The task is to find, among 11 crystals of space group Cm, one with a band gap of 4.45 eV to within 0.10 eV. I run PBE in the unnamed code for one candidate after another.

From earlier calculations I already have the mean nearest-neighbour distance for every candidate:

```
candidate   mean nearest-neighbour distance (Å)
Y2SiGeO7                                   1.80
TaNb3As2P2                                 2.56
AlInSbP                                    2.53
ZrHfGe2O8                                  1.94
ZnCoO2                                     1.97
Si2GeSn5                                   2.67
W2TeO9                                     1.88
Al5Sb2As2P                                 2.49
InAgHg2Se4                                 2.65
GaInSbAs                                   2.60
Al6AsP5                                    2.34
```

For crystals of space group Cm, earlier results link a larger mean nearest-neighbour distance to a lower value of band gap in most cases. I pick candidates with this in mind.

For GaInSbAs, the first candidate, the band gap comes out as 0.00 eV. Since this falls short, the next candidate should have a smaller mean nearest-neighbour distance. I choose W2TeO9, at 1.88 Å, and get 1.42 eV. Too low, so I move to a smaller mean nearest-neighbour distance and pick Y2SiGeO7 (1.80 Å). The result is 4.41 eV. That matches the target of 4.45 eV within the tolerance, and I stop after three runs.